We want to find the share of S replaced by Cl at which Li2S (antifluorite) has a lattice parameter a of 5.7402 Å, to within 0.0020 Å. The calculations use CHGNet 0.3.0 in the chgnet package. Calculations can be done at 0, 5, 7.69 and 12.5 % and at no other settings.

At 5 %, the first result is 5.7237 Å.

The value is too low, and one run alone does not show the direction, so we add a run at 12.5 %. Result: 5.7391 Å. That meets the target, so we stop after two runs.